Searching over pressure for a target mean nearest-neighbour distance in ZnSe (wurtzite)

At which pressure does the mean nearest-neighbour distance of ZnSe (wurtzite) come to 2.4705 Å, within 0.0010 Å? I answered this with PET-OMat-S calculations in UPET. Runs can be done at 0, 0.5, 1 and 2 GPa and at no other setting.

I began with a run at 0 GPa and got 2.4852 Å. The value so far is too high. Since pressure usually brings the atoms closer together, I moved to 1 GPa, which gave 2.4710 Å. Since this lies within the tolerance, no further runs were needed. The search took two runs in total.